At which share of Sn replaced by Si does the lattice parameter a of SnS2 (CdI2 type) come to 3.7407 Å, within 0.0030 Å? This is determined here with rVV10 calculations carried out in the unnamed plane-wave code. It should be kept in mind that the runs are restricted to the settings 0, 5.56, 11.11 and 16.67 %.

At 16.67 %, the first run gives a value of 3.6720 Å. The search began at one of the two extreme settings, and the value obtained there was too low. This leaves only the settings on a single side as options, and 5.56 % was run next. It gave 3.7205 Å. A linear estimate from the last two points puts the target at roughly 0.9 %. The next run is therefore made at 0 %, the nearest available setting, and gives 3.7418 Å. With 3.7418 Å at 0 %, the target of 3.7407 Å is met, after three runs in total.